This search goes through 11 crystals of space group Pm to find one with a volume per atom of 25.72 Å³, within 0.70 Å³. Candidates are calculated one by one with PET-OMat-S+D3(BJ), using UPET.

The table below lists the mean atomic mass of each candidate, which is already known.

| candidate | mean atomic mass (u) |
|---|---|
| Si2Ge3SnN8 | 36.1 |
| Hf2GeN4 | 69.4 |
| HfSn3Se5S3 | 85.5 |
| GaIn3Se4 | 91.3 |
| Ta3Al3N8 | 52.6 |
| CdCu4HgSi2Se8 | 78.4 |
| Bi2Sb2Te3Se3 | 128.1 |
| In4Sb2AsP | 101.1 |
| In4TeSe2S | 97.1 |
| Al3Ga5Sb6As2 | 81.9 |
| Bi4Sb4Te5SeS6 | 111.6 |

Earlier results for crystals of space group Pm show that those with a higher mean atomic mass mostly have a larger volume per atom. This rule guides the choice of the next candidate.

We start with Al3Ga5Sb6As2, which gives 27.39 Å³.

The value exceeds the target, so a crystal with a lower mean atomic mass comes next. For Hf2GeN4, with 69.4 u, the result is 14.82 Å³.

Linear estimate from the last two results: mean atomic mass about 80.2 u. The nearest remaining candidate, CdCu4HgSi2Se8 at 78.4 u, gives 22.17 Å³.

The search stops after three runs without a result. According to the results so far and the guiding rule, the mean atomic mass of the wanted crystal should lie between 78.4 u and 81.9 u. No candidate left untried lies within this interval. The closest value came from Al3Ga5Sb6As2: 27.39 Å³.